# Mean nearest-neighbour distance of NiAuPdSn (P3m1) as a function of biaxial strain in the (11-20) plane

This section determines the biaxial strain in the (11-20) plane at which NiAuPdSn (P3m1) has a mean nearest-neighbour distance of 2.5436 Å, within 0.0010 Å, using PBE in SIESTA 5.4.2. For this search, the permitted settings are -3, -2, -1 and 0 % and no others.

Starting at -2 %, the calculation yields 2.5359 Å.

Because stretching a crystal usually moves its atoms apart, a value that is too low calls for a move toward 0 %. The run there gives 2.5495 Å.

From a linear estimate through the last two runs, the target lies at about -0.9 %. The closest setting, -1 %, gives 2.5432 Å.

The target of 2.5436 Å is met within the tolerance, and no further runs are needed.